## Search among crystals that contain aluminium for a target band gap

This section describes a search among 11 crystals that contain aluminium for a band gap of 1.6 eV, with a tolerance of 0.2 eV. Calculations are performed with HSE06@PBE in GPAW, one candidate at a time. These calculations were performed on structures that had already been relaxed at the PBEsol level. Before the search, the mean atomic mass of each candidate is already available, as shown in the following table.

```
candidate,mean atomic mass (u)
AlIn2As2P (Imm2),72.91
AlGaIn3As5 (Cm),81.58
AlAsN2O (Cc),29.18
Al4B2As5P (Cm),44.59
Al3AsP2 (P3m1),36.30
ZrZnAl2N4 (Pm),33.32
Al3SbAsP (Cm),51.43
Al3InO6 (R32),29.18
LuYAl2O6 (I-42m),41.38
AlGa2Sb2As (P3m1),80.81
AlAsO4 (I-4),27.65
```

For crystals that contain aluminium, it is known from earlier results that a higher mean atomic mass is mostly accompanied by a smaller band gap. This trend is used to select the next candidate.

The first candidate is AlGaIn3As5, for which a band gap of 0.8 eV is obtained.

The last result falls short of the target. A candidate with a lower mean atomic mass is therefore calculated: AlIn2As2P (72.91 u), which yields 1.3 eV.

This result is below the target, so a crystal with a lower mean atomic mass is taken next: Al3SbAsP, whose mean atomic mass is 51.43 u. It gives 1.5 eV.

The target is thereby met within the tolerance, and this crystal is taken as the one looked for.